At which strain along [001] under uniaxial stress does the mean nearest-neighbour distance of Si4Ge3C (Pm) reach 2.206 Å, within 0.001 Å? Calculations with PET-MAD-S 1.6 in UPET answer this. Runs can only be done at 0, +1.2, +2.4 and +3.6 %. Nothing in between is available.

The first run, at 0 %, gives 2.191 Å. The value so far is too low. Since stretching a crystal usually moves its atoms apart, the next run moves to +1.2 %, which gives 2.196 Å. The linear estimate from the last two runs puts the target near +3.6 %. We run at +3.6 %, the closest setting, and obtain 2.206 Å. The target of 2.206 Å is met within the tolerance, and the search finishes after three runs.